## Tuning the Fermi velocity of NaBi (P4/mmm) by pressure

For NaBi (P4/mmm), we look for the pressure that gives a Fermi velocity of 10.91 ×10⁵ m/s within 0.02 ×10⁵ m/s, using PBEsol calculations in Quantum ESPRESSO. We restrict the calculations to the settings 0, 0.5, 1 and 1.5 GPa, since the setup admits no others.

We start at 0 GPa and obtain 10.58 ×10⁵ m/s. The first run uses the outermost setting and returns a value that is too low, so every remaining candidate lies on one side of it. The next run uses 0.5 GPa and gives 10.75 ×10⁵ m/s. A linear estimate from the last two runs places the target near 0.97 GPa. We run at 1 GPa, the closest setting available, and obtain 10.91 ×10⁵ m/s. The result meets the target of 10.91 ×10⁵ m/s within the tolerance, so the search stops here.